# Looking through crystals that contain cadmium for a given transverse speed of sound

I used r2SCAN in VASP to find which of 8 crystals that contain cadmium reaches a transverse speed of sound of 2.272 km/s. The tolerance was 0.060 km/s, and each run covered one candidate. I looked up the mean nearest-neighbour distance for each candidate in earlier calculations. The table below lists them.

```
candidate           structure  mean nearest-neighbour distance (Å)
AlCdCuHgSe4               I-4                                2.474
Cd2TeS                 Pmn2_1                                2.620
BeCdGe2As4                I-4                                2.375
CdSnP2                  I-42d                                2.537
CdAs2O6                 P-31m                                1.890
RbCdBr3      cubic perovskite                                2.983
CdGeN2                  I-42d                                1.967
Cd2TeS                  I-42d                                2.631
```

The choice was guided by earlier results for crystals that contain cadmium. In those, a larger mean nearest-neighbour distance mostly came with a lower transverse speed of sound.

I started with Cd2TeS (Pmn2_1), which gives 1.711 km/s. The value is too low. Next came BeCdGe2As4, with a smaller mean nearest-neighbour distance of 2.375 Å. That gives 2.823 km/s. Joining the last two results with a straight line, the target falls at a mean nearest-neighbour distance of about 2.496 Å. Of the remaining crystals, AlCdCuHgSe4 is closest, at 2.474 Å. It gives 1.890 km/s. The short answer is that the search found nothing. In total it took three runs. Based on what we computed and on the search rule, the mean nearest-neighbour distance we need lies between 2.375 Å and 2.474 Å. I went through the candidates we had not tried yet. None of them has a mean nearest-neighbour distance in that range. The best we got was 1.890 km/s, for AlCdCuHgSe4.